The target is an elastic constant C11 of 380.8 GPa, within 10.0 GPa. The candidates are 11 crystals of four elements. Each is calculated in turn with MACE-MPA-0+D3(BJ) in MACE 0.3.16.

Each candidate's formation energy was calculated before. The values are listed here.

```
candidate	formation energy (eV/atom)
Lu2ScGaO6 (P-6m2)	-3.420
Sr3HfSnO7 (I4mm)	-3.048
HfAl2SnO6 (P4/mmm)	-2.698
ScAl2GaO6 (R3)	-3.059
ScGaIn2As4 (P3m1)	-0.333
TiSn3Se5S3 (P3m1)	-0.623
ScAlGa2N4 (P-42m)	-1.061
Hg2GeSnP4 (I-4)	0.052
ScZn3InO6 (R3m)	-2.025
CaMgPCl (R3m)	-1.500
InAgPt3O8 (R3m)	-0.776
```

The choice rests on earlier results for crystals of four elements. There, a higher formation energy mostly comes with a lower elastic constant C11.

1. The first candidate is Hg2GeSnP4. Its elastic constant C11 comes out as 97.9 GPa.
2. The value is too low. We choose ScAl2GaO6, whose formation energy is lower, at −3.059 eV/atom. It returns 384.8 GPa.

This crystal meets the target of 380.8 GPa. The search stops here.